The question is at which pressure the static permittivity of ScTaO4 (Pc) reaches 19.5, within 0.1. We answer it with PBEsol calculations in VASP. For this question, the choice is limited to 0, 3, 6 and 12 GPa, since those are the only settings at which runs are possible.

Starting at 0 GPa, we obtain 22.2.

Starting from an extreme setting, the first result was too high. Settings on that side are exhausted by definition, so we move inward to 3 GPa. The result there is 21.4.

Fitting a straight line to the last two runs gives about 10.1 GPa. The nearest available setting, 12 GPa, yields 19.5.

That meets the target within the tolerance, which ends the search after three runs.